In this section I look among 13 crystals that contain rubidium for one whose maximum zone-centre phonon frequency without LO shift is 298 cm⁻¹, to within 30 cm⁻¹. Each candidate was calculated in turn with PBEsol, using VASP.

Earlier calculations provide the mean nearest-neighbour distance of every candidate, and I collect them here.

<table>
<tr><th>candidate</th><th>mean nearest-neighbour distance (Å)</th></tr>
<tr><td>Rb2InAgF6 (Fm-3m)</td><td>2.3249</td></tr>
<tr><td>RbCdHCO3 (P-6m2)</td><td>1.6932</td></tr>
<tr><td>RbO (P-62m)</td><td>2.1356</td></tr>
<tr><td>Rb2O (rutile)</td><td>2.7602</td></tr>
<tr><td>Rb2KNbO8 (I-42m)</td><td>1.8486</td></tr>
<tr><td>RbNaPtI6 (F-43m)</td><td>2.9392</td></tr>
<tr><td>Rb2ZrCl6 (Fm-3m)</td><td>2.7053</td></tr>
<tr><td>RbO (Immm)</td><td>2.1485</td></tr>
<tr><td>Rb2PtSi2 (P-3m1)</td><td>2.6961</td></tr>
<tr><td>Rb2Pt3S4 (Fmmm)</td><td>2.6032</td></tr>
<tr><td>RbI (CsCl type)</td><td>3.7722</td></tr>
<tr><td>Rb2AgBiCl6 (Fm-3m)</td><td>2.8558</td></tr>
<tr><td>RbAlO2 (Fd-3m)</td><td>2.1399</td></tr>
</table>

Earlier results for crystals that contain rubidium show that those with a larger mean nearest-neighbour distance mostly have a lower maximum zone-centre phonon frequency without LO shift. I use this to guide the choice of the next candidate. For Rb2InAgF6, the first candidate, I obtain 491 cm⁻¹. As the value is too high, I went on to Rb2Pt3S4, whose mean nearest-neighbour distance of 2.6032 Å is larger. The calculation gives 391 cm⁻¹. A straight line through the last two results puts the target at a mean nearest-neighbour distance of about 2.8620 Å. Of the remaining candidates, Rb2AgBiCl6 comes nearest, at 2.8558 Å, and it gives 282 cm⁻¹. I stop here, since this crystal meets the target of 298 cm⁻¹.